# Search among crystals of space group Immm for a given transverse speed of sound

Which of 15 crystals of space group Immm had a transverse speed of sound of 2.82 km/s, to within 0.09 km/s, was determined by calculating one candidate at a time with PET-MAD-S 1.6 in UPET. The mean nearest-neighbour distance of each candidate was known from earlier calculations and is listed in the table below.

```
candidate    mean nearest-neighbour distance (Å)
GaIn2Te2Se                                  2.93
TaNb2C3                                     2.22
Hf2TaC3                                     2.26
Pb5Se4S                                     3.05
Cd5Se4S                                     2.79
GaIn2Se3                                    2.86
Li4AgBr2Cl3                                 2.62
VPt2                                        2.68
VPd2                                        2.67
Hf2VCN2                                     2.20
Al2Pb                                       2.88
Rb2CdI3Cl                                   3.08
Cs3BrCl2                                    3.50
AlRu3                                       2.52
TiV2C3                                      2.08
```

In earlier results for crystals of space group Immm, those with a larger mean nearest-neighbour distance had mostly shown a lower transverse speed of sound. The candidates were selected on this basis.

The search started with AlRu3, for which the result was 3.51 km/s.

The result exceeded the target, and Cd5Se4S, whose mean nearest-neighbour distance was 2.79 Å, was chosen for its larger mean nearest-neighbour distance. It gave 2.16 km/s.

The linear estimate from the last two results pointed to a mean nearest-neighbour distance of about 2.66 Å, and VPd2, whose mean nearest-neighbour distance was 2.67 Å, came closest of the remaining crystals. It gave 2.76 km/s.

This crystal was the one sought, and no further candidates were examined.